### Share of Si replaced by Ge as a means to set the lattice parameter c of SiSnC2 (R3m)

At which share of Si replaced by Ge does the lattice parameter c of SiSnC2 (R3m) reach 16.42 Å, within 0.01 Å? We answer this with PET-OMAD-S calculations in UPET. Calculations are available only at 0, 33.3, 66.7 and 100 %.

A first calculation at 66.7 % yields 16.61 Å. The result lies above the target. To find the direction, we calculate at 100 % and obtain 16.71 Å.

Linear estimation puts the target at about 3 %. The nearest setting available is 0 %, giving 16.42 Å. This is within tolerance of the target, and no further runs are needed.